The exercise asked at which biaxial strain in the (0001) plane the band gap of Al2InN3 (P-3m1) reached 2.44 eV, within 0.01 eV. Calculations with PBE in GPAW were used to answer it. Only -2, -1, 0, +1 and +2 % were open to calculation, so the answer had to be chosen from among these values.

The search started with a run at +1 %, which gave 2.25 eV. As the first value was too low and its trend unknown, a second run was made at +2 %, which gave 2.10 eV. According to a straight line through the two latest points, the target lay near -0.3 %. A run at 0 %, as close to this as possible, gave 2.39 eV. That step moved in the right direction but fell short, so we went on to -1 % and obtained 2.42 eV. Drawing a straight line through the last two results, we estimated the target at about -1.7 %. We ran at -2 %, the nearest available setting, and obtained 2.44 eV. This was within the tolerance of the target, and the search ended after five runs.